In this example, the question is which of 13 films that contain silicon has a work function of 4.056 eV, within 0.040 eV. We calculate the work function for one candidate at a time, using PBEsol in Quantum ESPRESSO.

The table below collects the mean nearest-neighbour distance for all candidates, known from earlier calculations.

```
candidate,crystal structure,film,mean nearest-neighbour distance (Å)
TaWSi4(010),Cmmm,15.9 Å,2.5751
NiSi(010),Pmmn,14.6 Å,2.3131
Ti2SiGe(010),C2/m,7.3 Å,2.5786
Co2NiSi6(100),I4/mmm,3.8 Å,2.2758
Ta2WSi6(001),C222,13.0 Å,2.5404
W2MoSi6(001),C222,13.2 Å,2.5008
CoNiSi4(101),P4/mmm,6.2 Å,2.2743
FeSi2(110),fluorite,5.7 Å,2.2740
TiSi(001),Pnma,9.9 Å,2.4482
LaNiPtSi2(100),I4mm,8.3 Å,2.4834
NiRuSi4(100),C2/m,18.6 Å,2.3199
LaMnSi2(001),Cmcm,4.0 Å,2.5424
Rh3Si2(0001),–,"10 Å, Rh at the surface",2.3925
```

Here a trend helps: among films that contain silicon, a larger mean nearest-neighbour distance mostly goes with a smaller work function, according to earlier results. This guides which candidate to try next. We begin with W2MoSi6(001). Its calculated work function is 4.321 eV. Because the result is too high, we choose TaWSi4(010), whose mean nearest-neighbour distance of 2.5751 Å is larger. Its result is 4.279 eV. That is too high, so next is a crystal with a larger mean nearest-neighbour distance: Ti2SiGe(010), at 2.5786 Å. It gives 4.043 eV. This is the crystal we were looking for, so the search is finished.